Using VASP with PBEsol, volume per atom is calculated candidate by candidate to find which of 14 crystals that contain gallium reaches 10.64 Å³ within 0.70 Å³.

For every candidate, mean atomic mass is known in advance:

<table>
<tr><th>candidate</th><th>structure</th><th>mean atomic mass (u)</th></tr>
<tr><td>Ta3NbGa4O16</td><td>C2</td><td>48.8</td></tr>
<tr><td>Ga5As4N</td><td>Imm2</td><td>66.2</td></tr>
<tr><td>GaAuTeSe</td><td>R3m</td><td>118.3</td></tr>
<tr><td>GaCuSO</td><td>P3m1</td><td>45.3</td></tr>
<tr><td>Al2GaSb3As4P2</td><td>Cm</td><td>70.9</td></tr>
<tr><td>Al2GaIn2P5</td><td>Cm</td><td>50.8</td></tr>
<tr><td>Sc5Ga2N7</td><td>C2/m</td><td>33.0</td></tr>
<tr><td>GaIn3AsP3</td><td>Amm2</td><td>72.8</td></tr>
<tr><td>Ga3InTl4Se8</td><td>P-42m</td><td>110.8</td></tr>
<tr><td>Cs4NaLiGa2Cl12</td><td>R3m</td><td>56.3</td></tr>
<tr><td>Ga3B2P4N</td><td>R3m</td><td>36.9</td></tr>
<tr><td>Ga8Sb7P</td><td>P3m1</td><td>90.1</td></tr>
<tr><td>Ga2FePt</td><td>P4/mmm</td><td>97.6</td></tr>
<tr><td>AlGa2P2N</td><td>Cm</td><td>40.4</td></tr>
</table>

Earlier results for crystals that contain gallium indicate that those with a higher mean atomic mass mostly have a larger volume per atom, which is used to guide the search.

The first candidate, Al2GaIn2P5, gives a volume per atom of 22.21 Å³.

Next is Sc5Ga2N7, whose mean atomic mass of 33.0 u is lower. Its result is 10.72 Å³.

This crystal is the one sought, and the search ends after two runs.